### Finding the pressure that gives H2C5S2N2 (P2_1/c) a chosen minimum direct gap

At what pressure does the minimum direct gap of H2C5S2N2 (P2_1/c) reach 2.654 eV, to within 0.040 eV? We answer this with calculations using DD-RSH-CAM in VASP. Before these calculations, the structures were relaxed with a different method, HSE06+D3. Only the settings 0, 2, 4 and 6 GPa are open to calculation, and no values in between can be tried.

The first run, at 0 GPa, gives 3.533 eV. An extreme setting was used first, and it produced a value above what we want. The search can only go one way from there. The next run, with 4 GPa, gives 2.853 eV. Drawing a straight line through the last two results, we expect the target at roughly 5.2 GPa. We run at 6 GPa, the closest available setting, and obtain 2.640 eV. The search is finished, since this value is close enough to 2.654 eV. It took three runs.